At what biaxial strain in the (0001) plane does the minimum optical phonon frequency of ZnO (wurtzite) come to 82.6 cm⁻¹, within 0.9 cm⁻¹? Calculations with PET-MAD-S 1.6 in UPET answer this. The available settings are limited to -3, -1.5, 0, +1.5 and +3 %.

At 0 %, the first calculation yields 91.5 cm⁻¹. Since the value is too high and one run shows no direction, we add a run at -3 %. It comes out at 82.7 cm⁻¹. That is within the tolerance, so the search ends here.